## The maximum zone-centre phonon frequency without LO shift of crystals that contain lead and the search for a match

The task is to find which of 11 crystals that contain lead has a maximum zone-centre phonon frequency without LO shift of 714.4 cm⁻¹, give or take 20.0 cm⁻¹. Each candidate is calculated in turn with SevenNet-l3i5, using SevenNet 0.13.0.

Earlier calculations already provide the bulk modulus of each candidate, as listed below.

| candidate | structure | bulk modulus (GPa) |
|---|---|---|
| Pb3SeS2 | I4/mmm | 50 |
| Ba2RuPbO6 | P4/mmm | 107 |
| TaRuPb2O6 | P4/mmm | 166 |
| Sc2Zn4CoPb4 | Pmm2 | 59 |
| SnPbBi2O6 | R-3 | 62 |
| CaFe2PbO6 | P4/mmm | 115 |
| ZnHgPb6S8 | P2/m | 29 |
| CdPbSeS | R3m | 47 |
| ZrHfPb2O6 | R3m | 119 |
| SiGe2PbO8 | P2 | 168 |
| Fe3SnPb | R-3m | 90 |

Among crystals that contain lead, a higher bulk modulus has mostly gone together with a higher maximum zone-centre phonon frequency without LO shift in earlier results, and the search makes use of this.

For ZnHgPb6S8, tried first, the maximum zone-centre phonon frequency without LO shift is 412.0 cm⁻¹. This is too low, so the next candidate should have a higher bulk modulus: Fe3SnPb, with 90 GPa. It gives 238.1 cm⁻¹. Against expectation, the result for Fe3SnPb is further from the target than before. The bulk modulus is only part of the story, and the search proceeds. To bring the value up toward the target, we take SiGe2PbO8, with a higher bulk modulus of 168 GPa. Its result is 776.5 cm⁻¹. A linear estimate from the two latest results suggests a bulk modulus of roughly 159 GPa. Among those not yet tried, TaRuPb2O6 is nearest, with 166 GPa. Its result is 711.5 cm⁻¹. That result lies within the tolerance, which makes this crystal the one being sought. The search ends after four runs.